The aim was to find the biaxial strain in the (001) plane that brings the band gap of GaAs (zinc blende) to 1.32 eV, within 0.04 eV. The calculations used mBJ in VASP 6.6.1. Structural relaxation was carried out earlier with a separate method, PBEsol. Only the settings 0, +1.5, +3 and +4.5 % can be computed.

The starting point was 0 %, which gave 1.55 eV.

The search began at an extreme setting. That run gave a value above the target. All remaining candidates therefore lie on one side. The next run, at +1.5 %, gives 1.31 eV.

The target of 1.32 eV was met at +1.5 %, with 1.31 eV, after two runs.